A hunt through crystals of space group R3 for a target density

Which of 12 crystals of space group R3 has a density of 5.528 g/cm³, within 0.100 g/cm³? To find out, we calculate the density with LDA in SIESTA 5.4.2, one candidate at a time. The table below gives the mean atomic mass, which is known for all candidates:

| candidate | mean atomic mass (u) |
|---|---|
| ZrHfTiTe6 | 120.35 |
| NaLiBi2O6 | 54.39 |
| Hf2ZnGeO6 | 59.10 |
| ScIn3O6 | 48.54 |
| InAu4Bi | 185.28 |
| Al3GaO6 | 24.67 |
| NaNb2CuO6 | 36.83 |
| ZrHfTiSe6 | 87.93 |
| Sc2GaInO6 | 37.04 |
| ZrHfTiS6 | 56.66 |
| LiTaNbAgO6 | 48.47 |
| ScGa2InO6 | 39.52 |

Past results for crystals of space group R3 point the way, since a higher mean atomic mass in these crystals has mostly come with a higher density.

The first candidate is NaLiBi2O6, with a density of 7.260 g/cm³. The value lies above the target. A crystal with a lower mean atomic mass should help, so Al3GaO6 (24.67 u) is next, giving 4.757 g/cm³. A straight line through the last two results puts the target at a mean atomic mass of about 33.82 u. Of the crystals left, NaNb2CuO6 comes closest, at 36.83 u, and it gives 5.539 g/cm³. That matches the target of 5.528 g/cm³, so this crystal is the one the search was after.